We search among 10 crystals of space group P3m1 for one with a minimum direct gap of 0.990 eV within 0.060 eV, computing one candidate after the other with HSE03 in the unnamed plane-wave code. The calculations start from structures already relaxed with PBEsol. The table below lists the known mean atomic mass of each candidate.

```
candidate,mean atomic mass (u)
AlGaIn4As6,84
AlGa5SbAs5,73
Mg4TeSe2S,52
Mg3Zn2HgO6,42
Mg3Zn2GeO6,31
Al6Sb3As2P,59
Al2GaSb3,81
ZnCdO2,52
AlGa2As3,65
Cu2ICl,72
```

Earlier results for crystals of space group P3m1 show that those with a higher mean atomic mass mostly have a smaller minimum direct gap. We use this to guide the choice. The search begins with Mg4TeSe2S and obtains 2.327 eV. That is too high, so we take a crystal with a higher mean atomic mass: AlGaIn4As6, with 84 u. It gives 0.411 eV. A straight line through the last two results places the target at a mean atomic mass of about 74 u. Among the remaining candidates, AlGa5SbAs5 comes nearest, with 73 u, and gives 0.311 eV. Contrary to the rule, AlGa5SbAs5 lands further from the target, so other factors besides the mean atomic mass matter. We continue. Since the value is too low, we choose Al6Sb3As2P, with a lower mean atomic mass of 59 u, and obtain 0.992 eV. With this the target 0.990 eV is reached, and this crystal is our answer. The search uses four runs.